# Searching nitrogen vacancies in crystals that contain nitrogen for a target defect formation energy

Among 8 nitrogen vacancies in crystals that contain nitrogen, I wanted one with a defect formation energy of 1.0 eV, to within 0.1 eV. The defect formation energy was calculated with PET-OMAD-S in UPET 0.3.1 for one candidate at a time.

The outward shift of the neighbours of each candidate is already known from earlier calculations, and I list it in the table below.

| candidate | crystal structure | defect | mean outward shift of neighbours (Å) |
|---|---|---|---|
| ZrTi5N6 | P-3m1 | N vacancy (site 1 of 3), cell of 47 atoms | 0.051 |
| Zr3Hf2N5 | R-3m | N vacancy (next to 6 Hf), cell of 29 atoms | 0.024 |
| Hf4C3N | R-3m | N vacancy, cell of 31 atoms | 0.041 |
| AlGa6P4N3 | R3m | N vacancy (site 2 of 3), cell of 55 atoms | -0.004 |
| TiTa2Nb2N5 | I4/mmm | N vacancy (next to 1 Nb, 4 Ta and 1 Ti), cell of 49 atoms | -0.110 |
| Sc5InN6 | C2/m | N vacancy (next to 2 In and 4 Sc), cell of 35 atoms | 0.028 |
| ScIn3N4 | Pm-3m | N vacancy (next to 6 In), cell of 31 atoms | 0.004 |
| TaNbCN | P3m1 | N vacancy (next to 6 Nb), cell of 31 atoms | -0.050 |

For nitrogen vacancies in crystals that contain nitrogen, earlier results point to a pattern: a larger outward shift of the neighbours usually comes with a higher defect formation energy. That is what I went by here.

I started with the N vacancy in Zr3Hf2N5, which gives 3.5 eV.

That is too high, so next is a crystal with a smaller outward shift of the neighbours: the N vacancy in TiTa2Nb2N5, with -0.110 Å. It gives 1.0 eV.

This crystal is the match, and the search is finished after two runs.